## Candidates among crystals of space group Immm for a required formation energy

The question is which of 14 crystals of space group Immm has a formation energy of -1.14 eV/atom, within 0.06 eV/atom. Candidates were calculated one after another with SevenNet-0 using SevenNet 0.13.0.

The following table gives the known mean atomic mass of every candidate.

| candidate | mean atomic mass (u) |
|---|---|
| Zr2HfC3 | 66 |
| ZrHfSi2O8 | 38 |
| Y3In2N5 | 57 |
| W2MoSi6 | 70 |
| Sc4InN5 | 36 |
| YGa2N3 | 45 |
| NiCu2Rh2 | 78 |
| Ti4CrN5 | 31 |
| Zr3CN2 | 52 |
| ZrGe3O8 | 36 |
| Ti2NbC3 | 37 |
| Ti2CrN3 | 32 |
| Ti2Nb3CN4 | 44 |
| Ti5CN4 | 31 |

The selection was guided by earlier results for crystals of space group Immm, in which a higher mean atomic mass is mostly accompanied by a higher formation energy.

A value of -1.63 eV/atom was obtained for the first candidate, Ti5CN4.

As the value fell short of the target, Ti2Nb3CN4, whose mean atomic mass is higher at 44 u, was calculated next and gave -1.17 eV/atom.

This crystal is thus the one that was looked for, and no further candidates were calculated.